**Which of the nitrogen vacancies has the wanted defect formation energy?**

Among 10 nitrogen vacancies, one with a defect formation energy of 2.33 eV, within 0.04 eV, is wanted. The calculations are done with PET-OMat-S in UPET, candidate by candidate. Earlier calculations give the maximum shift of a host atom for every candidate, as shown in the following table.

| candidate | crystal structure | defect | max. shift of a host atom (Å) |
|---|---|---|---|
| Ga3InN4 | P3m1 | N vacancy (site 1 of 4), cell of 31 atoms | 0.195 |
| GaB2AsN2 | Cm | N vacancy (4-fold site), cell of 35 atoms | 0.885 |
| TiMoN2 | P3m1 | N vacancy (site 1 of 4), cell of 31 atoms | 0.033 |
| Al2GaN3 | Cm | N vacancy (site 6 of 6), cell of 23 atoms | 0.150 |
| HfTiN2 | Pmmn | N vacancy (next to 2 Hf and 4 Ti), cell of 31 atoms | 0.112 |
| Sc5GaN6 | Amm2 | N vacancy (site 5 of 6), cell of 23 atoms | 0.298 |
| Zr2Hf3N5 | R-3m | N vacancy (site 1 of 3), cell of 29 atoms | 0.063 |
| Ga3In2N5 | R3m | N vacancy (site 5 of 5), cell of 29 atoms | 0.090 |
| ScAlGaN3 | Imm2 | N vacancy (site 2 of 3), cell of 29 atoms | 0.145 |
| Si4GeSnN8 | Pm | N vacancy (site 2 of 8), cell of 27 atoms | 1.228 |

The choice of candidate is guided by earlier results for nitrogen vacancies, in which a larger maximum shift of a host atom mostly came with a lower defect formation energy.

1. For the N vacancy in Sc5GaN6, the first candidate, the calculated defect formation energy is 2.42 eV.
2. That is too high. Moving to a larger maximum shift of a host atom, we take the N vacancy in GaB2AsN2, whose maximum shift of a host atom is 0.885 Å. Its result is 3.36 eV.
3. The result for the N vacancy in GaB2AsN2 moved away from the target, against the rule of thumb. So the maximum shift of a host atom is not all that counts. The search goes on. Since the result is above the target, we look for a larger maximum shift of a host atom. The N vacancy in Si4GeSnN8, at 1.228 Å, gives 2.35 eV.

The search ends here, as this crystal matches what we were looking for.